### A search over strain along [0001] under uniaxial stress for a target uniaxial stress in HfB2 (P6/mmm)

The question is at which strain along [0001] under uniaxial stress the uniaxial stress of HfB2 (P6/mmm) reaches -4.1 GPa, within 0.7 GPa. We answer it with LDA calculations in GPAW 26.7.0. In this protocol, the allowed settings are fixed to -1.6, -0.8, +0.8 and +1.6 %. Intermediate settings cannot be run.

At +0.8 %, the first calculation gives 3.4 GPa. Known from physics: more stretching needs more tensile stress. With the current value too high, the search moves to -1.6 % and obtains -7.2 GPa.

From a linear estimate through the two most recent runs, the target should lie at about -0.90 %. The next run is at -0.8 %, the nearest available setting, and gives -3.6 GPa. Since this value is within the tolerance, we stop here, after three runs.